We search 12 crystals that contain tungsten for a density of states near the Fermi level of 0.431 states/eV per atom, within 0.020 states/eV per atom, with one rev-vdW-DF2 calculation in VASP per candidate. Before the calculations, each structure was relaxed with PBEsol. The known mean atomic mass of the candidates is as follows:

\begin{tabular}{lr}
\hline
candidate & mean atomic mass (u) \\
\hline
TaW2 (Fmmm) & 182.9 \\
TiAl6W (C2/m) & 49.2 \\
Nb7W (I4/mmm) & 104.3 \\
NbAl6W (C2/m) & 54.8 \\
TiWPC (R3m) & 68.7 \\
NbW2Si6 (Fmmm) & 69.9 \\
RuWO4 (Cmmm) & 58.2 \\
Ti4WC5 (R-3m) & 43.5 \\
TaW3 (Cmmm) & 183.1 \\
WMoB8 (C2/m) & 36.6 \\
WB4 (Immm) & 45.4 \\
WB2 (R-3m) & 68.5 \\
\hline
\end{tabular}

For crystals that contain tungsten, earlier results indicate that the density of states near the Fermi level is mostly higher where the mean atomic mass is higher. This guides the choice. For the first candidate, TiWPC, the density of states near the Fermi level is 0.527 states/eV per atom. Too high. The next candidate has a lower mean atomic mass: NbAl6W, at 54.8 u, gives 0.429 states/eV per atom. The search therefore ends here, with this crystal as the one sought.